Searching over the uniaxial strain along x for a wanted volume per atom of WSi2 (I4/mmm)

We look for the uniaxial strain along x at which WSi2 (I4/mmm) has a volume per atom of 13.52 Å³. A result within 0.03 Å³ of this counts as a match. All runs use PBE in the unnamed plane-wave code. To answer this, we work with a short list of settings: -2.5, -2, -1.5, -1, -0.5, 0, +0.5, +1, +1.5, +2, +2.5 and +3 %. No other settings can be used for the runs.

To start, we run the calculation at 0 %. It gives 13.67 Å³.

The value so far is too high. We know that stretching a crystal usually gives it more volume, so the next setting should lie on the side this points to. We try −1 %, which gives 13.54 Å³. This is close enough to the target of 13.52 Å³, so the search ends after two runs.